Here the task is to find, among 11 crystals of two elements, a crystal whose minimum direct gap is 3.35 eV, with a tolerance of 0.20 eV. Each candidate is calculated separately with B3PW91, running VASP. Before these calculations, the structures had been relaxed with another method, namely r2SCAN.

The table below lists the mean atomic mass of each candidate, which is already known.

```
candidate         mean atomic mass (u)
TiO2 (Pbca)                      26.62
CaF2 (Pnma)                      26.02
CaCl2 (Pbcn)                     36.99
CaCl2 (Pnnm)                     36.99
Ga2S3 (Imm2)                     47.13
CaF2 (Pnnm)                      26.02
BAs (R-3m)                       42.87
CaCl2 (rutile)                   36.99
BP (R-3m)                        20.89
CaF2 (rutile)                    26.02
CaCl2 (fluorite)                 36.99
```

I rely on a pattern seen earlier for crystals of two elements: those with a higher mean atomic mass mostly show a smaller minimum direct gap.

The first candidate is CaCl2 (fluorite). It gives 6.69 eV. Since the value lies above the target, I choose a crystal with a higher mean atomic mass. This is Ga2S3 (47.13 u), which gives 3.06 eV. Too low, then. I move to BAs, whose mean atomic mass is lower at 42.87 u, and get 3.25 eV. That meets the target 3.35 eV within the tolerance, so the search ends with this crystal.